Our target is a density of 4.773 g/cm³ for Al2Ga2AsN3 (Pm), with a tolerance of 0.005 g/cm³. The quantity to vary is the strain along [100] under uniaxial stress. Calculations are done with PET-OMAD-S in UPET 0.3.1. The allowed settings are -2, -1, 0, +1 and +2 %, and no others.

We begin at 0 %. The result is 4.825 g/cm³. We have a value that is too high. It is known that stretching a crystal usually lowers its density. That points the search toward +1 %. With +1 % we obtain 4.800 g/cm³. A linear estimate from the last two runs gives about +2.1 %. The nearest setting we can use is +2 %. There the value is 4.776 g/cm³. This is within the tolerance. The search ends here.